## The longitudinal speed of sound of crystals of space group P-6m2 and a search for a target value

The task: among 12 crystals of space group P-6m2, find one whose longitudinal speed of sound is 3.44 km/s, within 0.20 km/s. We run PET-OMat-S in UPET 0.3.1 for one crystal at a time. The mean atomic mass is already known for every candidate. Here it is:

| candidate | mean atomic mass (u) |
|---|---|
| RbCd6Au4 | 141 |
| TaNb3N4 | 64 |
| Ta2W3N5 | 98 |
| La7Sc | 127 |
| V5W2N7 | 51 |
| CrMo3N4 | 49 |
| CdNi2Au2Ge | 116 |
| TiMoSi2 | 50 |
| Ni3Pd | 71 |
| CdNi2Cu2Ge | 72 |
| In2AgAuPd2 | 125 |
| LaSc7 | 57 |

Earlier results give us a rule of thumb for crystals of space group P-6m2. When the mean atomic mass is higher, the longitudinal speed of sound is mostly lower. This guides which candidate we try.

First up is LaSc7, with a longitudinal speed of sound of 4.61 km/s. This is too high, so we go to a crystal with a higher mean atomic mass. That is CdNi2Cu2Ge, with 72 u. Its result is 4.31 km/s. From the last two results, a straight line points to a mean atomic mass of roughly 115 u. We take CdNi2Au2Ge, with 116 u, as the closest. It gives 3.55 km/s. So the search ends here, after three runs. This is the crystal we wanted.